## Finding the share of Sn replaced by Hf that gives SnSeS (single layer) the wanted lattice parameter a

At which share of Sn replaced by Hf does the lattice parameter a of SnSeS (single layer) reach 3.659 Å, within 0.003 Å? To answer this, we ran PBEsol calculations in GPAW 26.7.0. We only have calculations at 0, 33.3, 66.7 and 100 %, so those are the settings to choose from.

At 33.3 %, the first result is 3.702 Å.

The target is lower than that, but one point isn't enough to know which way to go. A run at 100 % gives 3.659 Å.

This lands within the tolerance around the target of 3.659 Å, so no further runs are needed.